**Which of the crystals of two elements has the wanted maximum zone-centre phonon frequency without LO shift**

This section describes a search among 11 crystals of two elements for a maximum zone-centre phonon frequency without LO shift of 169.26 cm⁻¹, allowing 10.00 cm⁻¹. Candidates are calculated one at a time with PET-OMat-S in UPET.

The following table gives the mean nearest-neighbour distance for each candidate. All values come from earlier calculations.

| candidate | structure | mean nearest-neighbour distance (Å) |
|---|---|---|
| ThNi2 | P6/mmm | 2.5909 |
| GaCu7 | Fm-3m | 2.5826 |
| Al7Co | C2/m | 2.6560 |
| CaSi2 | P4_132 | 2.6149 |
| Co2Cu | C2/m | 2.4511 |
| Ti3Sn | Cu3Au type | 2.9409 |
| Ta2O5 | C2/m | 1.8886 |
| Fe11Ni | P-6m2 | 2.4075 |
| Mg2Ni | I4/mcm | 2.6479 |
| YSe | rock salt | 2.8845 |
| AuHg2 | P4/mmm | 2.9424 |

Among crystals of two elements, a larger mean nearest-neighbour distance mostly goes with a lower maximum zone-centre phonon frequency without LO shift, as earlier results show. This tells us which candidates to try first.

For Ta2O5, the first candidate, the calculation yields 972.83 cm⁻¹. The result lies above the target, and we therefore turn to a crystal with a larger mean nearest-neighbour distance: Ti3Sn, whose mean nearest-neighbour distance is 2.9409 Å. It gives 230.95 cm⁻¹. We are above the target, so a crystal with a larger mean nearest-neighbour distance comes next. For AuHg2, with 2.9424 Å, the value is 113.69 cm⁻¹. The search ends here without a match. Taken together, the results so far and the rule that guided the search place the wanted crystal at a mean nearest-neighbour distance between 2.9409 Å and 2.9424 Å. However, none of the candidates still untried falls in that interval. The nearest result came from AuHg2, with 113.69 cm⁻¹.